For Mg2Si (antifluorite) we set out to find the strain along [110] under uniaxial stress at which its volume per atom reaches 21.405 Å³, within 0.020 Å³, by calculation with PBE in SIESTA 5.4.2. Only the settings -2.25, -1.5, -0.75 and 0 % were available for runs, and no values between them have been computed.

A first run at 0 % yielded 21.695 Å³. The value obtained so far was too high, and since stretching a crystal usually gives it more volume, the search moved to -1.5 %, which gave 21.493 Å³. Drawing a straight line through the two most recent results puts the target near -2.15 %. We therefore chose -2.25 %, which is as close as the settings allow, and found 21.392 Å³. This lies within the tolerance, so the search ended here after three runs.